Using the unnamed code with PBE, runs at several values of the biaxial strain in the (100) plane are made until the volume per atom of Ge5SnN8 (Pm) is within 0.020 Å³ of 13.582 Å³. Runs are available only at the following settings: -1, -0.5, 0, +0.5 and +1 %.

The first calculation is done at 0 % and comes out at 13.414 Å³. At this point the value is too low. We know that stretching a crystal usually gives it more volume. Following that, the next choice is +0.5 %, and the result is 13.492 Å³. A straight line through the last two runs reaches the target at about +1.08 %. The nearest available setting is +1 %, which gives 13.569 Å³. The result lies within the tolerance, and the search is finished.